The question is at which strain along [001] under uniaxial stress the minimum optical phonon frequency of TiSi (Cmmm) reaches 131.93 cm⁻¹, within 0.40 cm⁻¹. It is answered by calculations with LDA in CP2K 2026.2. At settings other than -0.8, 0, +0.8 and +1.6 %, no runs could be done.

The calculation at -0.8 % serves as a starting point and gives 133.97 cm⁻¹.

At the outermost setting the first result exceeds the target. The remaining candidates all lie on one side of it, so 0 % follows, with the result 131.88 cm⁻¹.

Since this value satisfies the tolerance, the search terminates after two runs.